To find a crystal among 10 crystals of space group C2/m with an effective electron mass of 0.41 mₑ, within 0.02 mₑ, the candidates were calculated one by one with PBEsol, using VASP. Values of the minimum direct gap for all candidates came from earlier calculations and are shown below.

| candidate | minimum direct gap (eV) |
|---|---|
| Sb3Se4Br | 0.7 |
| YScAlN3 | 0.4 |
| Y3In4N7 | 1.3 |
| NaN3 | 4.3 |
| ScInO3 | 2.9 |
| Li7InO4 | 1.2 |
| Hf2GeSnO8 | 2.1 |
| YAl2Cu3O6 | 2.0 |
| Si2GeSnO8 | 2.5 |
| BaSn2PbS4 | 0.9 |

For crystals of space group C2/m, a larger minimum direct gap had mostly coincided with a larger effective electron mass in earlier results, so candidates were selected with this in mind. The search began with NaN3, which gave 1.08 mₑ. The result was too high. A candidate with a smaller minimum direct gap was therefore chosen, Y3In4N7 at 1.3 eV, and it gave 0.16 mₑ. Based on a linear estimate from the last two results, the target corresponded to a minimum direct gap of about 2.1 eV. Next came Hf2GeSnO8, the nearest remaining candidate (2.1 eV), which gave 0.36 mₑ. From the last two results, a straight line suggested a minimum direct gap of about 2.3 eV. Among those left, Si2GeSnO8 was nearest at 2.5 eV, and its result was 0.30 mₑ. The calculation for Si2GeSnO8 did not follow the rule of thumb and led away from the target, so the minimum direct gap was not the only factor. Further candidates were then tried. As the result lay below the target, ScInO3 was taken next for its larger minimum direct gap of 2.9 eV, and it gave 0.41 mₑ. This was the crystal that had been sought, and the search ended there.